Screening crystals of three elements by maximum zone-centre phonon frequency without LO shift

We look for a crystal among 10 crystals of three elements whose maximum zone-centre phonon frequency without LO shift is 72 cm⁻¹, within 10 cm⁻¹. The maximum zone-centre phonon frequency without LO shift is calculated with PBEsol, using GPAW 26.7.0, for one candidate after the other. From earlier calculations, the candidates have the following values of bulk modulus.

| candidate | bulk modulus (GPa) |
|---|---|
| HfNbC2 (P4/mmm) | 288.8 |
| PbClF (P4/nmm) | 57.9 |
| ZnHg2Se3 (I-4m2) | 55.8 |
| NbAg3S4 (P-43m) | 30.1 |
| Fe3RuSi4 (R3) | 235.3 |
| Hg3TeS2 (I-4m2) | 52.6 |
| Al8SbAs7 (Pm) | 69.3 |
| CaSiGe (R3m) | 60.4 |
| RbPbI3 (cubic perovskite) | 17.4 |
| KTlBr2 (P-3m1) | 18.0 |

The choice of candidate is guided by earlier results for crystals of three elements, in which a higher bulk modulus mostly came with a higher maximum zone-centre phonon frequency without LO shift.

A first calculation for ZnHg2Se3 gives 200 cm⁻¹.

Too high. The next choice is RbPbI3, with a lower bulk modulus of 17.4 GPa, and it yields 78 cm⁻¹.

This result meets the tolerance, so this crystal is the one we wanted.